In this exercise we look for the share of Ga replaced by In at which GaAs (zinc blende) has a density of 5.35 g/cm³, within 0.01 g/cm³. The calculations are done with PET-MAD-S 1.6 in UPET. Runs are available only at 0, 25, 50, 75 and 100 %, and no intermediate settings may be used.

We begin at 50 % and obtain 5.43 g/cm³.

The value is above the target. Since one run alone does not show the direction, we try 25 % next and obtain 5.35 g/cm³. The result is within the tolerance of the target, so we stop here, having made two runs.